Which pressure gives NaLuTi2O6 (Amm2) a lattice parameter b of 5.38 Å, to within 0.01 Å? We find out by calculating with PBE in VASP. We can only run calculations at 0, 2.5, 5 and 7.5 GPa, so those are the settings we have to work with.

The first run, at 0 GPa, gives 5.43 Å. Right now we are too high. Here the physics helps: pressure usually shortens the lattice parameters. That points us to 5 GPa, which gives 5.38 Å. We now hit 5.38 Å within the tolerance, which finishes the search after two runs.